For Au2S (Pn-3m), the pressure that brings the band gap to 2.881 eV within 0.010 eV was sought through calculations with HSE06 in VASP. Runs are restricted to the settings 0, 1, 2 and 4 GPa.

The calculation at 4 GPa, the first of the series, gave 2.754 eV. With the first run placed at the end of the range and its value found to be too low, the settings on one side were excluded. The calculation at 1 GPa followed and gave 2.941 eV. According to a straight line through the two latest results, the target lies at about 2.0 GPa. At 2 GPa, the nearest possible setting, 2.876 eV was obtained. The value agrees with the target of 2.881 eV within the tolerance, and the search was therefore stopped after three runs.